The question was which of 10 crystals of space group P3m1 that contain nitrogen has an elastic constant C13 of 87.8 GPa, within 2.0 GPa. The elastic constant C13 was calculated with PBEsol in VASP, for one candidate at a time.

The table below gives the formation energy for each candidate, as obtained in earlier calculations.

```json
[
  {"candidate": "YAl2InN4", "formation energy (eV/atom)": -1.00},
  {"candidate": "YScInN3", "formation energy (eV/atom)": -1.24},
  {"candidate": "ScIn2N3", "formation energy (eV/atom)": -0.58},
  {"candidate": "Al2GaB3N6", "formation energy (eV/atom)": -0.92},
  {"candidate": "In3SbPN", "formation energy (eV/atom)": 0.14},
  {"candidate": "AlGaIn2N4", "formation energy (eV/atom)": -0.46},
  {"candidate": "B3AsPN", "formation energy (eV/atom)": -0.08},
  {"candidate": "AlWN2", "formation energy (eV/atom)": -0.73},
  {"candidate": "ZnGeN2", "formation energy (eV/atom)": -0.14},
  {"candidate": "AlGa2N3", "formation energy (eV/atom)": -0.92}
]
```

The candidates were chosen with the help of earlier results for crystals of space group P3m1 that contain nitrogen, in which a higher formation energy mostly goes together with a lower elastic constant C13.

The first calculation was done for Al2GaB3N6 and gave an elastic constant C13 of 111.0 GPa. To bring the result down, ScIn2N3 was taken next, as its formation energy of -0.58 eV/atom is higher. It gave 86.8 GPa. This lies within the tolerance, and the search was stopped after two runs, with this crystal as the result.